How to set the biaxial strain in the (001) plane so that TaNO (C2/m) reaches a chosen volume per atom

At what biaxial strain in the (001) plane does TaNO (C2/m) reach a volume per atom of 13.10 Å³, to within 0.03 Å³? Calculations with PET-OMAD-S in UPET 0.3.1 can settle this. The settings available are -1.6, -0.8, 0, +0.8 and +1.6 %. No other values can be run.

At 0 % the result is 13.38 Å³. The value so far is too high. Since stretching a crystal usually gives it more volume, the next setting to try is -1.6 %, and that gives 13.09 Å³. The result is within the tolerance around the target, which ends the search after two runs.